My question here is simple: what share of Ni replaced by Pd brings the lattice parameter a of NiPtSi2 (Pm) to 5.503 Å, give or take 0.010 Å? To find out, I ran PET-OMat-S calculations in UPET. The settings available to me were limited to 0, 25, 50, 75 and 100 %.

I began with 100 %, which gives 5.611 Å. At the edge of the available range, the first setting gives a value above the target. The search is thus restricted to one side. Setting 75 % is tried next and yields 5.559 Å. Drawing a straight line through the last two results, I expect the target near 48 %. I ran the closest available setting, 50 %, and got 5.497 Å. This falls within the tolerance, and I stopped there.